The task is to find which of 13 crystals that contain niobium comes to a maximum zone-centre phonon frequency without LO shift of 569 cm⁻¹, allowing 20 cm⁻¹. The candidates are calculated with PET-OMat-S in UPET, one at a time. The following table shows the bulk modulus of the candidates, which is known from earlier calculations.

| candidate | structure | bulk modulus (GPa) |
|---|---|---|
| TaNbSiC | R3m | 185.83 |
| TaNbVC3 | P3m1 | 289.63 |
| Ti3NbN4 | R-3m | 273.92 |
| Ti2NbMoC4 | R3m | 279.95 |
| Nb4V2C3N3 | C2/m | 268.96 |
| LuHfNbAl | Pmm2 | 90.68 |
| Ta2NbMo2C5 | I4/mmm | 305.59 |
| ZrTiNbN3 | P3m1 | 265.20 |
| Ti4NbN5 | I4/m | 276.53 |
| TaNbMo2 | Cmmm | 215.25 |
| NbWSi2 | R-3m | 160.53 |
| Zr3Nb3SnSb | R3 | 111.92 |
| Nb4CN3 | Pm-3m | 275.22 |

For crystals that contain niobium, previous calculations suggest that a higher bulk modulus usually goes together with a higher maximum zone-centre phonon frequency without LO shift. The search made use of this trend. The first candidate is TaNbVC3, and its maximum zone-centre phonon frequency without LO shift comes out as 633 cm⁻¹. The result lies above the target, so ZrTiNbN3 is tried next, as its bulk modulus is lower (265.20 GPa). It gives 529 cm⁻¹. A linear estimate points to a bulk modulus of about 274.60 GPa. Among the remaining crystals, Nb4CN3 is closest (275.22 GPa). For it, 506 cm⁻¹ is found. With Nb4CN3, the value moved away from the target instead of closer, which shows that the bulk modulus does not decide everything. The search therefore continues. Since the result is below the target, a crystal with a higher bulk modulus is chosen next. This is Ti2NbMoC4, whose bulk modulus is 279.95 GPa, and it gives 681 cm⁻¹. Since the result is above the target, a crystal with a lower bulk modulus is chosen next. This is Ti4NbN5, whose bulk modulus is 276.53 GPa, and it gives 574 cm⁻¹. Since this lies within the tolerance, this crystal is the one being searched for.